The question is which of 16 crystals that contain tin has a volume per atom of 11.43 Å³, within 1.00 Å³. The volume per atom is calculated with RPBE in VASP 6.6.1, one candidate at a time.

Each candidate's mean atomic mass is already available and listed here.

```
candidate         structure  mean atomic mass (u)
SnO2               fluorite                    50
SnTe              rock salt                   123
ZnSn2N2               P-4m2                    66
CsSnI3     cubic perovskite                   126
SnTe            zinc blende                   123
Sr3SnO                Pm-3m                    80
AlSn                WC type                    73
BaSn2                 P-3m1                   125
SnSe              rock salt                    99
AuSn              NiAs type                   158
SnTe3                 Fm-3m                   125
SnO2                   Pa-3                    50
BaSn5                P6/mmm                   122
SnO2                 rutile                    50
CdSnAs2               I-42d                    95
MgSn2N2               P-4m2                    58
```

Among crystals that contain tin, a higher mean atomic mass mostly goes with a larger volume per atom, at least in earlier results. That is a useful guide here.

Starting with MgSn2N2, the result is 22.64 Å³. Too high. Moving to a lower mean atomic mass, the next candidate is SnO2 (fluorite) at 50 u, giving 11.62 Å³. Close enough: this is the crystal that was wanted.